Which crystal has a defect formation energy of 2.52 eV, within 0.60 eV? There are 12 hafnium vacancies in crystals that contain silicon to choose from. We calculate the defect formation energy for one at a time, with PET-OMat-S in UPET. We already know the outward shift of the neighbours of every candidate from earlier calculations. The values are as follows.

```
candidate	crystal structure	defect	mean outward shift of neighbours (Å)
Hf3Si3N8	R3	Hf vacancy, cell of 27 atoms	0.07
Hf5SiN8	F-43m	Hf vacancy (4-fold site), cell of 27 atoms	0.11
HfSiC2	P6_3mc	Hf vacancy, cell of 31 atoms	0.05
HfPdSi	Pnma	Hf vacancy, cell of 23 atoms	-0.02
ZrHf2TiSi8	C222	Hf vacancy, cell of 23 atoms	-0.09
HfSiO4	I4_1/amd	Hf vacancy, cell of 35 atoms	0.14
HfCoSi	Imm2	Hf vacancy, −0.75% biaxial strain in the (110) plane, cell of 23 atoms	-0.93
Hf2SiGeO8	I-4	Hf vacancy (site 1 of 2), cell of 23 atoms	0.20
HfCo2Si2	I4/mmm	Hf vacancy, cell of 24 atoms	0.00
Hf2SiSnO8	I-4m2	Hf vacancy (8-fold site), cell of 23 atoms	0.27
Hf2Si2PI	P4mm	Hf vacancy (next to 4 I and 4 Si), cell of 23 atoms	-0.04
HfPtSi	half-Heusler	Hf vacancy, cell of 23 atoms	-0.02
```

To choose, we look at earlier results for hafnium vacancies in crystals that contain silicon. There, a higher defect formation energy mostly goes with a larger outward shift of the neighbours. Start with the Hf vacancy in HfSiC2. Its defect formation energy is 7.40 eV. This is too high. So we pick a crystal with a smaller outward shift of the neighbours: the Hf vacancy in ZrHf2TiSi8, with -0.09 Å. It gives 3.75 eV. Too high. We move to a smaller outward shift of the neighbours and choose the Hf vacancy in HfCoSi (-0.93 Å). This gives 1.38 eV. The results so far and the search rule place the wanted outward shift of the neighbours between -0.93 Å and -0.09 Å. None of the untried candidates has an outward shift of the neighbours in that range. The closest result was that of the Hf vacancy in HfCoSi, at 1.38 eV. The search ends here after three runs.